At which strain along [001] under uniaxial stress does FeBiI (Pmn2_1) have a mean nearest-neighbour distance of 2.6353 Å, to within 0.0010 Å? Calculations with PET-OMat-S in UPET are used to answer this. At present, the calculations can be carried out at -2.25, -1.5, -0.75 and 0 % only.

At 0 %, the first result is 2.6440 Å. Our value at this stage is too high, and stretching a crystal usually moves its atoms apart. The next setting is therefore -1.5 %, with a result of 2.6288 Å. Next, -0.75 % is chosen as the setting nearest to -0.86 %, where a straight line through the last two runs meets the target. It gives 2.6354 Å. Being within the tolerance, this result concludes the search.

All of the runs mentioned above appear in the following table, in the order they were carried out.

```
strain (%)	mean nearest-neighbour distance (Å)
0	2.6440
-1.5	2.6288
-0.75	2.6354
```